Finding the strain along [100] under uniaxial stress that gives BaFe2S4 (I4/m) a target uniaxial stress

The target is a uniaxial stress of 0.47 GPa (within 0.05 GPa) for BaFe2S4 (I4/m). Calculations with PBE in VASP locate the required strain along [100] under uniaxial stress. Within this study, simulations are restricted to -2, -1, +1 and +2 %.

A first calculation at -2 % returns -0.59 GPa. The value so far is too low. Since more stretching needs more tensile stress, the next run uses +1 % and gives 0.25 GPa. Linear estimation from the last two points suggests about +1.8 %, so +2 % is run next, yielding 0.49 GPa. Agreement with the target of 0.47 GPa is within the tolerance, which concludes the search after three runs.